## Which of the crystals of space group Pmn2_1 has the target volume per atom?

Among 11 crystals of space group Pmn2_1, we want one whose volume per atom comes to 12.6 Å³, within 0.4 Å³. Calculations run one candidate at a time with PBEsol in GPAW 26.7.0.

The mean atomic mass of each candidate is known beforehand and is shown below.

```
candidate  mean atomic mass (u)
Ni4SiGe                   55.91
ZrMnSi2                   50.58
FeOF                      30.28
ScTaSn2                  115.83
PtRuSiGe                  99.22
YNbO4                     40.97
In2TeS                    97.32
Ru2AsP                    77.01
HfMnSi2                   72.40
LaYV2O6                   42.57
TiMnSi2                   39.74
```

Earlier results for crystals of space group Pmn2_1 show that those with a higher mean atomic mass mostly have a larger volume per atom, which helps choose where to look next.

First up is PtRuSiGe, with a volume per atom of 14.6 Å³.

Being too high, this points towards a lower mean atomic mass. The candidate In2TeS, with a mean atomic mass of 97.32 u, gives 26.9 Å³.

The step to In2TeS went against expectations and away from the target. The mean atomic mass alone does not decide the outcome, and we continue from here. Being too high, this points towards a lower mean atomic mass. The candidate FeOF, with a mean atomic mass of 30.28 u, gives 10.7 Å³.

A linear estimate based on the last two results gives a mean atomic mass of roughly 38.14 u. Among those left, TiMnSi2 is closest at 39.74 u. Its result is 12.9 Å³.

So this is the one, and no further candidates need checking.